Aim: find the biaxial strain in the (001) plane at which HfO2 (rutile) has a minimum direct gap of 3.66 eV, within 0.01 eV. Calculations with PBE in SIESTA. Only the following settings are open for runs: 0, +1.2, +2.4 and +3.6 %.

Starting at 0 %, the result is 3.80 eV.
The starting setting was the end of the available range, and its value was too high. The search can move in one direction only. Next: +2.4 %, giving 3.66 eV.
The target was 3.66 eV, and this result is within tolerance. Done.